Exercise: search 12 crystals of space group P3m1 that contain sulfur for a minimum direct gap of 1.162 eV. The tolerance is 0.070 eV. We calculate one candidate at a time with LDA in GPAW. The geometries used here come from an earlier relaxation with r2SCAN. The following table lists the mean atomic mass of each candidate, which is known beforehand.

```
candidate   mean atomic mass (u)
Zn3Pb3Te5S                123.98
MgZnSeS                    50.18
Mg5Hg3SeS7                 64.17
Mg3ZnSe2S2                 45.04
MgZnCd2S4                  55.34
Zn6Te3Se2S                 80.42
Zn5Hg3SeS7                 77.00
MgZn5Se2S4                 53.12
MgZn7Se2S6                 52.02
CdZnS2                     60.48
Zn5HgSe2S4                 67.81
Zn2BeS3                    39.33
```

Among crystals of space group P3m1 that contain sulfur, a higher mean atomic mass mostly goes with a smaller minimum direct gap. This is known from earlier results. It helps us choose the next candidate.

We start with Mg5Hg3SeS7. The calculation gives 0.562 eV. This is too low. So we choose a crystal with a lower mean atomic mass: Mg3ZnSe2S2, with 45.04 u. It gives 1.867 eV. The linear estimate gives a mean atomic mass of 55.37 u. The best match left is MgZnCd2S4, at 55.34 u. The calculation gives 1.274 eV. A linear estimate from the last two results suggests a mean atomic mass of about 57.29 u. Among those left, CdZnS2 is nearest, at 60.48 u. Its result is 1.107 eV. The result for CdZnS2, 1.107 eV, meets the target of 1.162 eV. The search took four runs.